Using PET-MAD-S 1.6 in UPET, we work through 17 crystals that contain indium, one at a time, in search of an elastic constant C33 of 163.8 GPa within 20.0 GPa. Previous calculations already determine the mean nearest-neighbour distance for every candidate, which the table summarises.

| candidate | mean nearest-neighbour distance (Å) |
|---|---|
| InCuAu2 (P4/mmm) | 2.852 |
| InTlPN (R3m) | 2.332 |
| In7Sb6As (R3m) | 2.787 |
| In5Sb3PN (R3m) | 2.550 |
| Al2In2BN5 (R3m) | 1.833 |
| ScInN2 (P4/nmm) | 2.237 |
| InCu2Pd2SnBi2 (P3m1) | 2.674 |
| Ga2InBi3 (P3m1) | 2.776 |
| AlIn4Sb3P2 (R3m) | 2.624 |
| ScInN2 (P4/mmm) | 2.286 |
| GaInN2 (R-3m) | 2.190 |
| Ga2InSb3 (I-4m2) | 2.696 |
| Al3GaInP5 (R3m) | 2.381 |
| GaInSe2 (R3m) | 2.790 |
| In2CuBiSe2 (I-4m2) | 2.598 |
| In4Sb3As (P-4m2) | 2.768 |
| Al3In2P4N (R3m) | 2.283 |

Earlier results establish a rule that holds for crystals that contain indium: as the mean nearest-neighbour distance rises, the elastic constant C33 mostly falls. This rule steers the search.

Our first calculation, for Al3In2P4N, gives an elastic constant C33 of 184.7 GPa.

Since the result is too high, the next candidate has a larger mean nearest-neighbour distance. We choose InTlPN (2.332 Å) and obtain 162.1 GPa.

The result matches the target within the tolerance, which identifies this crystal as the one sought.